For WMoSe3S (P3m1), the band gap depends on the strain along [11-20] under uniaxial stress. The aim is to find the setting that gives 0.920 eV within a tolerance of 0.010 eV, and GFN1-xTB calculations in tblite are used for this. Calculations can be carried out at the following settings only: -1, 0, +1 and +2 %.

The search is begun at +1 %, where 0.783 eV is found.

A value below the target is obtained, and a second point is needed to see the trend. At +2 %, the result is 0.717 eV.

A straight line through the last two runs reaches the target at about −1.1 %. The nearest available setting is −1 %, which gives 0.927 eV.

Since this lies within the tolerance, no further run is needed.